### Tuning the density of ScTaO4 (Cmmm) through the biaxial strain in the (100) plane

The question is at what biaxial strain in the (100) plane the density of ScTaO4 (Cmmm) equals 6.69 g/cm³, give or take 0.02 g/cm³. Each run is a MACE-MPA-0 calculation in MACE 0.3.16. Calculations can be done at -3, -2, -1 and 0 % and at no other setting.

Run one is at 0 % and yields 6.59 g/cm³.

We are too low at the moment. Since stretching a crystal usually lowers its density, -1 % is the sensible next step. It comes out at 6.70 g/cm³. Close enough to the target of 6.69 g/cm³. The search ends after two runs.